Calculations with PBEsol in the unnamed code are used to find the share of Zn replaced by Mg at which the mean nearest-neighbour distance of Zn2TeSe (I-42d) equals 2.4961 Å within 0.0070 Å. Only the settings 0, 25, 50, 75 and 100 % are available for calculation, and no values in between can be run.

Starting at 75 %, the result is 2.5505 Å. The value is too high. One run gives no direction, so the next run is at 100 %, giving 2.6320 Å. Drawing a straight line through the last two results puts the target near 58 %. The run at 50 %, the nearest setting, gives 2.5302 Å. A straight line through the last two runs reaches the target at about 33 %. The nearest available setting, 25 %, gives 2.5109 Å. The last two runs, joined by a straight line, point to about 6 %. At 0 %, the nearest available setting, the result is 2.4946 Å. Since the result is within the tolerance, the search ends.

For reference, the runs described so far are listed below in the order of their execution.

| share replaced (%) | mean nearest-neighbour distance (Å) |
|---|---|
| 75 | 2.5505 |
| 100 | 2.6320 |
| 50 | 2.5302 |
| 25 | 2.5109 |
| 0 | 2.4946 |